Target: a uniaxial stress of 2.08 GPa for GaInSeS (R3m), to within 0.20 GPa, by varying the strain along [11-20] under uniaxial stress. Calculations were done with MACE-MPA-0+D3(BJ) in MACE. We can carry out calculations at -3, -1.5, +1.5 and +3 %, and at no other settings.

We started at -3 %, which gives -2.31 GPa. The current value is too low. As more stretching needs more tensile stress, -1.5 % is the sensible next step, and it gives -1.12 GPa.

Linearly, the target should lie near +2.5 %. The closest setting available is +3 %, and it gives 2.05 GPa. Close enough to 2.08 GPa, so the search is complete.